The volume per atom of crystals of space group R3m: a targeted search

The target is a volume per atom of 18.6 Å³, within 0.7 Å³, among 8 crystals of space group R3m. The volume per atom is obtained for one candidate at a time from PBE calculations in the unnamed code. The mean atomic mass of each candidate is already known and is listed below.

| candidate | mean atomic mass (u) |
|---|---|
| MgPb4Te2Se3 | 134.5 |
| Ni2Pd2Rh3 | 91.3 |
| NaCNO | 16.3 |
| ZrHfAl4C5 | 39.8 |
| HfGe2Sn | 110.6 |
| TaSi7C8 | 29.6 |
| CsTlPtBr3Cl3 | 97.6 |
| ZnSiSb2 | 84.2 |

Among crystals of space group R3m, a higher mean atomic mass has mostly gone with a larger volume per atom in earlier results, and the search makes use of this.

The first candidate is CsTlPtBr3Cl3, whose volume per atom comes out as 33.5 Å³. This is too high, so a crystal with a lower mean atomic mass is taken next: TaSi7C8, whose mean atomic mass is 29.6 u. It gives 11.0 Å³. A straight line through the last two results puts the target at a mean atomic mass of about 52.6 u. Of the remaining candidates, ZrHfAl4C5 comes nearest (39.8 u), and it gives 12.0 Å³. Since the value is too low, a candidate with a higher mean atomic mass follows, namely ZnSiSb2 with 84.2 u. The calculation gives 28.6 Å³. The search ends here without a match. Taken together with the guiding rule, the results so far place the mean atomic mass of the wanted crystal between 39.8 u and 84.2 u, yet none of the untried candidates falls in this interval. The closest result, obtained after four runs, was that of ZrHfAl4C5, at 12.0 Å³.